To find the crystal among 12 crystals that contain cerium whose volume per atom is 25.0 Å³, within 0.6 Å³, the candidates were calculated one by one with UPET at the PET-OMat-S level. For each candidate, the mean atomic mass is already known, as shown in the table below.

| candidate | mean atomic mass (u) |
|---|---|
| CeAlSn (I4_1md) | 95.27 |
| Ce2GaSb4As (Cmmm) | 113.99 |
| Ce2GaSb4As (I4mm) | 113.99 |
| CeRu4P12 (Im-3) | 53.89 |
| CeZnCuP2 (P3m1) | 66.20 |
| LaCeAl2Sn2 (P-6m2) | 95.07 |
| CeH3O3 (P6_3/m) | 27.31 |
| CeIr3 (R-3m) | 179.19 |
| CeNi2Ge2 (I4/mmm) | 80.55 |
| CeCuSb2 (P4/nmm) | 111.80 |
| CeYCo6B4 (P6/mmm) | 52.16 |
| CeBC (I4mm) | 54.31 |

Since earlier results for crystals that contain cerium show that a higher mean atomic mass generally comes with a larger volume per atom, this was used as a guide in the search.

Starting with CeH3O3, the volume per atom comes out as 10.2 Å³. The value is below the target, so the search moves to a candidate with a higher mean atomic mass. This is Ce2GaSb4As (Cmmm), whose mean atomic mass is 113.99 u, and it gives 25.0 Å³. That is within the tolerance, which identifies this crystal as the one being searched for.